### Which of the crystals of space group P2_1 that contain silicon has the wanted maximum zone-centre phonon frequency without LO shift

Target: a maximum zone-centre phonon frequency without LO shift of 372 cm⁻¹, within 20 cm⁻¹. The candidates are 9 crystals of space group P2_1 that contain silicon. We run SevenNet-l3i5 calculations in SevenNet 0.13.0, one crystal after another. The table below shows the bulk modulus for each candidate. These values come from earlier calculations.

```
candidate  bulk modulus (GPa)
SiGeP2O                  23.9
NiRuSi2                 214.3
CoIrSi2                 234.0
Ru2SiGe                 143.9
SnSiO4                    7.3
CoRuSi2                 192.9
NiRuSiGe                174.4
Mn2SiGe                 154.3
Ru4Si3Ge                145.4
```

The choice is guided by earlier results for crystals of space group P2_1 that contain silicon. They show that a higher bulk modulus mostly comes with a lower maximum zone-centre phonon frequency without LO shift.

We start with NiRuSi2. The result is 395 cm⁻¹.

This is too high. So we pick a crystal with a higher bulk modulus: CoIrSi2, at 234.0 GPa. It gives 365 cm⁻¹.

This crystal matches the target within the tolerance. The search is done.